The strain along [0001] under uniaxial stress is varied until the basal-plane lattice thermal conductivity at 300 K of MoSe2 (P6_3/mmc) equals 49.27 W/(m K) to within 0.10 W/(m K). Each run is a calculation with r2SCAN+D3(BJ) in VASP 6.6.1. Runs can be carried out at -3, -2, -1 and 0 % only.

The search begins at 0 %, where the result is 50.15 W/(m K). At the extreme setting used first, the computed value is too high. The remaining settings lie on a single side, and -1 % is taken next. It gives 49.62 W/(m K). A linear estimate based on the last two results places the target near -1.7 %. The run is made at the closest available setting, -2 %, and yields 49.23 W/(m K). The result matches the target within the tolerance, and the workflow stops after three runs.